The lattice parameter c of TaN (WC type) depends on the share of N replaced by C, and r2SCAN runs in VASP are used to find where it reaches 2.8754 Å, within 0.0010 Å. The workflow accepts 0, 33.3, 66.7 and 100 % as settings and no others.

The first run, at 0 %, gives 2.8891 Å. With the first run at an end of the range and its value too high, only one direction is left to explore. The workflow continues with 33.3 %: 2.8751 Å. This value is close enough to the target, and the search stops here. Interpolation between the runs places the exact value of 2.8754 Å at about 32.6 %.